Which of 9 crystals of three elements has a longitudinal speed of sound of 7.332 km/s, within 0.100 km/s? Candidates are calculated one at a time with PBEsol in the unnamed plane-wave code. The following volumes per atom come from earlier calculations on the candidates.

<table>
<tr><th>candidate</th><th>structure</th><th>volume per atom (Å³)</th></tr>
<tr><td>Zn6SeS5</td><td>P-4m2</td><td>19.7</td></tr>
<tr><td>Nb6CN2</td><td>P-31m</td><td>13.4</td></tr>
<tr><td>Zr4Si3Ge5</td><td>Cm</td><td>17.2</td></tr>
<tr><td>Zr2SnO6</td><td>C2</td><td>23.7</td></tr>
<tr><td>TiVGe2</td><td>Imm2</td><td>14.9</td></tr>
<tr><td>YAlN2</td><td>C2/m</td><td>12.1</td></tr>
<tr><td>In2CdS4</td><td>spinel</td><td>22.8</td></tr>
<tr><td>TiCo2Mo</td><td>Cmmm</td><td>12.5</td></tr>
<tr><td>Y2Si2O7</td><td>C2/m</td><td>12.9</td></tr>
</table>

Within crystals of three elements, candidates with a larger volume per atom have mostly shown a lower longitudinal speed of sound in earlier results, which directs the selection. First, Zr4Si3Ge5 is calculated. Its longitudinal speed of sound is 6.104 km/s. Next, with a smaller volume per atom: Nb6CN2 (13.4 Å³), giving 7.313 km/s. The crystal therefore meets the target 7.332 km/s, which completes the search.